# Finding the biaxial strain in the (0001) plane that gives Si4Sn (R3m) a wanted density

At what biaxial strain in the (0001) plane does Si4Sn (R3m) have a density of 3.474 g/cm³, to within 0.010 g/cm³? I find out with calculations in SevenNet 0.13.0, using SevenNet-0. Only the settings -2.4, -1.2, 0, +1.2 and +2.4 % are open to calculation.

A first calculation at +1.2 % yields 3.321 g/cm³.

The value so far is too low. Since stretching a crystal usually lowers its density, I move to -1.2 %, which gives 3.417 g/cm³.

From the last two runs, a straight line points to about -2.6 %. At -2.4 %, the nearest available setting, the result is 3.468 g/cm³.

With this value inside the tolerance, the search is complete after three runs.